# Searching crystals of two elements for a target maximum zone-centre phonon frequency without LO shift

The task is to pick out, from 11 crystals of two elements, one with a maximum zone-centre phonon frequency without LO shift of 436 cm⁻¹ within 10 cm⁻¹. The candidates are calculated singly with PBE+D3(BJ)-ATM in the unnamed plane-wave code. Earlier calculations already give the volume per atom of each candidate, listed below.

| candidate | structure | volume per atom (Å³) |
|---|---|---|
| TiN | rock salt | 9.36 |
| Sb2O3 | P-3m1 | 14.21 |
| AlN | P6_3/mmc | 9.76 |
| As2O3 | P-3m1 | 11.68 |
| AlN | zinc blende | 10.47 |
| GaN | zinc blende | 11.56 |
| GeO2 | rutile | 9.60 |
| La2O3 | P-3m1 | 16.30 |
| AlAu2 | I4/mmm | 16.33 |
| AlN | wurtzite | 10.45 |
| SiO2 | P3_121 | 12.67 |

Among crystals of two elements, a larger volume per atom has mostly gone with a lower maximum zone-centre phonon frequency without LO shift in earlier results, so that is our guide here.

1. The first candidate is AlN (P6_3/mmc), and it gives 694 cm⁻¹.
2. Too high. Going to a larger volume per atom, we tried SiO2 (12.67 Å³) and got 1121 cm⁻¹.
3. For SiO2 the result moved away from the target, which shows that the volume per atom alone does not settle it. The search continues. To bring the value down to the target, we chose a crystal with a larger volume per atom, namely AlAu2 at 16.33 Å³. The result is 200 cm⁻¹.
4. Since we fell short, the next candidate is Sb2O3, whose volume per atom is smaller at 14.21 Å³. It comes out at 435 cm⁻¹.

This crystal meets the target of 436 cm⁻¹, which completes the search.